Goal for Si3N4 (I-43d): find the biaxial strain in the (001) plane at which its volume per atom reaches 9.52 Å³, within 0.02 Å³. We calculate this with PBEsol in VASP. The available settings are limited to -2, -1, 0, +1 and +2 %, and the answer must be sought among these.

The first run, at 0 %, gives 9.61 Å³.

The value so far is too high. Since stretching a crystal usually gives it more volume, the next run uses -1 %, which gives 9.53 Å³. This falls within the tolerance of the target, and the search ends after two runs.